**Cr2SbTe (P-6m2): adjusting biaxial strain in the (0001) plane to reach a target mean nearest-neighbour distance**

Target: a mean nearest-neighbour distance of 2.7922 Å for Cr2SbTe (P-6m2), with a tolerance of 0.0020 Å. The setting to vary is the biaxial strain in the (0001) plane, and the calculations use SevenNet-0 in SevenNet 0.13.0. We can only run the calculations at -2.4, -1.2, 0, +1.2 and +2.4 %.

We start at 0 % and get 2.7809 Å.

The current value is too low. From physics, stretching a crystal usually moves its atoms apart. That points us to +1.2 %, and the run gives 2.7929 Å.

That result is close enough to the target of 2.7922 Å, and we stop after two runs.

Interpolated between the results, the setting for exactly 2.7922 Å is about +1.13 %.